This section follows a search among 15 crystals of space group P6_3/mmc that contain barium for a density of states near the Fermi level of 1.65 states/eV per atom, within 0.05 states/eV per atom, in which the candidates are calculated one at a time with PBEsol in VASP.

The table below gives the mean nearest-neighbour distance of every candidate, taken from earlier calculations.

```
candidate  mean nearest-neighbour distance (Å)
BaTiS3                                   2.591
BaTaTe3                                  2.980
Ba                                       4.361
BaVS3                                    2.539
BaZrTe3                                  3.065
BaNiS3                                   2.458
BaMnS3                                   2.508
BaFeO3                                   2.068
BaNbS3                                   2.656
BaZnSi                                   2.813
BaHgAs                                   3.063
BaInP                                    2.949
Ba3Sr                                    4.310
BaCoO3                                   2.057
BaInAs                                   3.037
```

Previous calculations on crystals of space group P6_3/mmc that contain barium indicate that the density of states near the Fermi level is mostly higher where the mean nearest-neighbour distance is larger. This relation, limited to crystals of space group P6_3/mmc that contain barium, is used to choose the next candidate.

Taking BaInP as the first candidate, we obtain a density of states near the Fermi level of 0.48 states/eV per atom.

Being too low, this points towards a larger mean nearest-neighbour distance. The candidate Ba, with a mean nearest-neighbour distance of 4.361 Å, gives 1.68 states/eV per atom.

This meets the target 1.65 states/eV per atom within the tolerance, and the search among the crystals concludes after two runs.